The goal was to identify which of 17 crystals that contain tin has a minimum direct gap of 1.957 eV to within 0.100 eV. For this purpose, the minimum direct gap was calculated with optB86b-vdW in VASP, one candidate after another. All calculations were performed on structures that had previously been relaxed with PBE. Each candidate's mean atomic mass was known beforehand and is given in the table below.

| candidate | structure | mean atomic mass (u) |
|---|---|---|
| SnSe2O6 | Pa-3 | 41 |
| Sn2SeS3 | Ima2 | 69 |
| Si5GeSn2 | Pm | 56 |
| HfSnO4 | I4_1md | 60 |
| SnSiO4 | P2_1 | 35 |
| SnTe2O6 | Pa-3 | 52 |
| Si3SnO8 | P-4 | 28 |
| Ge2SnTe3 | P-3m1 | 108 |
| HfSn2O6 | P-3m1 | 57 |
| ZrSnPb2O6 | P4/mmm | 72 |
| BaTi2SnO6 | I4mm | 45 |
| Sr2ZrSnO6 | Pmna | 48 |
| ScSn2BiO6 | Imm2 | 59 |
| WSnO5 | Pm | 55 |
| Ca2TiSnO6 | P4/mmm | 34 |
| Sn3N4 | I-43d | 59 |
| Ba2TiSnO6 | P4/mmm | 54 |

For crystals that contain tin, a higher mean atomic mass has mostly been found alongside a smaller minimum direct gap in earlier results, which informed the order in which candidates were examined.

The search started with SnSiO4, whose minimum direct gap comes out as 2.574 eV. As the value lies above the target, the search continued with BaTi2SnO6, which has a higher mean atomic mass of 45 u and gives 2.365 eV. Going by a linear estimate through the last two results, the target lies at a mean atomic mass near 65 u. Among the remaining crystals, Sn2SeS3 is closest with 69 u, and it gives 0.758 eV. A straight line through the last two results puts the target at a mean atomic mass of about 51 u. Of those left, SnTe2O6 comes nearest (52 u), and it gives 3.263 eV. A straight line through the last two results puts the target at a mean atomic mass of about 61 u. Of the candidates left, HfSnO4 comes nearest, with 60 u. It gives 2.048 eV. For HfSnO4, we obtain 2.048 eV, which meets the target, so no further candidates were calculated beyond the five runs already made.